The biaxial strain in the (010) plane at which VMo3Te6S2 (Pmm2) attains a given strain normal to the plane

The question is at which biaxial strain in the (010) plane the strain normal to the plane of VMo3Te6S2 (Pmm2) reaches 2.606 %, within 0.200 %. Calculations with rev-vdW-DF2 in Quantum ESPRESSO 7.5 answer it. Runs could be performed at -3, -1.5, +1.5 and +3 % and at no other settings.

The first run, at +1.5 %, gives -1.313 %. It is known that a crystal that is stretched in a plane usually gets thinner across it. As the current value is too low, the next run uses -1.5 % and gives 1.399 %.

A straight line through the last two runs reaches the target at about -2.8 %. The nearest available setting, -3 %, gives 2.514 %. This lies within the tolerance, and the search ends after three runs.